This section traces a search for the biaxial strain in the (001) plane at which the in-plane stress of Al2CuAg (P2/m) equals -1.3 GPa, within 0.2 GPa, based on PBE calculations performed in VASP. Calculations are available only at the following settings: -2.4, -1.2, +1.2 and +2.4 %.

A first calculation at +1.2 % gives a value of 1.3 GPa. The current value is too high, and the physics offers a clear guide here: more stretching needs more tensile stress. Following this, the search turns to -2.4 %, where the value is -2.2 GPa.

A straight line through the last two runs reaches the target at about -1.5 %. The nearest available setting is -1.2 %, which gives -1.4 GPa. This meets the target of -1.3 GPa within the tolerance, which concludes the search after three runs.